Calculations with MACE-MPA-0 in MACE 0.3.16 are used to find the biaxial strain in the (0001) plane at which the strain normal to the plane of GaFe3O6 (R3) comes to 0.7 %, within 0.1 %. For this question the available settings are -1, -0.5, +0.5 and +1 %. No other values can be computed.

The result of the first run, at -0.5 %, is 0.4 %.

It is known that a crystal that is stretched in a plane usually gets thinner across it. As the value obtained so far is too low, the search moves to -1 %, and the result there is 0.8 %.

Since this falls within the tolerance, the search is complete after two runs.

An interpolation between the runs places the exact value of 0.7 % at about -0.875 %.